The search looks among 14 crystals that contain iridium for one with a net spin moment per atom of 0.191 μB ± 0.040 μB. Candidates are calculated one by one with PBEsol in VASP 6.6.1. The candidates and their densities of states near the Fermi level, as obtained in earlier calculations, are as follows.

```
candidate   structure  DOS within 0.2 eV of the Fermi level (states/eV per atom)
Al3CoNiIr        P3m1                                                        0.7
Co2NiPt4Ir     P4/mmm                                                        1.6
NdIr3B2        P6/mmm                                                        1.3
Fe2Ni4PdIr       Pmmm                                                        0.9
CoIr5Si2Ge         Pm                                                        0.8
CoRhIr2          C2/m                                                        1.1
NiIr             P3m1                                                        1.5
Co4Ir2WMo        Amm2                                                        0.8
AlCo2Ir          Immm                                                        1.0
Co2AgIr          Pmm2                                                        1.1
Dy2NiIr       Heusler                                                        4.3
CoCu2RhIr2       Pmm2                                                        1.2
Co2NiIr          P3m1                                                        1.3
Co3IrSi3Ge         Pm                                                        0.5
```

Earlier results show a trend for crystals that contain iridium. Those whose density of states near the Fermi level is higher mostly have a larger net spin moment per atom, and this guides the selection.

1. We start with CoRhIr2: 0.458 μB.
2. Too high. Next is CoIr5Si2Ge, whose density of states near the Fermi level is lower at 0.8 states/eV per atom. Result: 0.168 μB.

This is the crystal the search was looking for.